How I found the biaxial strain in the (0001) plane for a chosen minimum direct gap in ZnS (P6_3mc)

Here the goal is a minimum direct gap of 1.76 eV for ZnS (P6_3mc), to within 0.02 eV, by adjusting the biaxial strain in the (0001) plane. I did the calculations with PBEsol in GPAW. For the structures I used r2SCAN relaxations done in advance, with a different method from the one used here. The only settings I can do runs at are -1.5, 0, +1.5 and +3 %.

At 0 % the first calculation gives 2.04 eV. That is too high, and one run doesn't tell me which way to go, so I made a second run at +1.5 %. It gives 1.92 eV. Fitting a straight line to the last two points puts the target near +3.5 %, so I ran the closest available setting, +3 %, and got 1.76 eV. That meets the target within the tolerance, after three runs.